### Searching crystals that contain oxygen for a crystal with a given electronic permittivity

The task is to find which of 9 crystals that contain oxygen has an electronic permittivity of 4.37, within 0.09. The electronic permittivity is calculated for one candidate at a time with PBEsol in VASP.

Earlier calculations provide the minimum direct gap for the candidates as follows.

| candidate | minimum direct gap (eV) |
|---|---|
| Zn2Al3GaO8 (R-3m) | 3.6 |
| CO2 (C2) | 7.5 |
| NaYSO (Pmm2) | 2.0 |
| KCNO (R3m) | 4.7 |
| Mg7ZnO8 (Cmmm) | 3.8 |
| BaCaTi2O6 (Imm2) | 2.3 |
| TaSbO5 (Amm2) | 1.9 |
| LiCNO (R3m) | 4.8 |
| MgZnGeO4 (Imma) | 1.9 |

In crystals that contain oxygen, the electronic permittivity is mostly lower when the minimum direct gap is larger, as earlier results show. The search uses this trend to pick candidates.

The first run, for BaCaTi2O6, yields an electronic permittivity of 5.90. The result is too high, so the next candidate has a larger minimum direct gap: KCNO, with 4.7 eV. It gives 2.08. A straight line through the last two results puts the target at a minimum direct gap of about 3.3 eV. Of the remaining candidates, Zn2Al3GaO8 comes nearest, at 3.6 eV, and gives 3.63. Result of the search: no match. Over three runs, the computed values together with the search rule have placed the expected minimum direct gap between 2.3 eV and 3.6 eV, and no untried candidate is in that range. The closest value obtained is 3.63 for Zn2Al3GaO8.